Searching among crystals of space group Pm for a chosen minimum direct gap

The question is which of 9 crystals of space group Pm has a minimum direct gap within 0.04 eV of 0.84 eV. Calculations with LDA in SIESTA are made for one candidate after another. Each crystal structure had first been relaxed using PBE.

Each candidate's mean atomic mass is already available. The values are given below.

```
candidate	mean atomic mass (u)
YAlB2N4	24.19
AlGaIn4P6	61.82
ScGa2BP4	39.89
AlIn2BN4	40.43
ScAlB2N4	18.70
Si5GeN8	23.22
AlGa5P6	46.79
WSnO5	54.65
HfWO5	63.19
```

Among crystals of space group Pm, a higher mean atomic mass mostly goes with a smaller minimum direct gap, as earlier results show. The search uses this to choose the next candidate. Beginning with ScAlB2N4, the calculated minimum direct gap is 1.84 eV. The result is above the target. The next candidate, ScGa2BP4, has a higher mean atomic mass of 39.89 u and gives 0.86 eV. This crystal is therefore the one that was sought.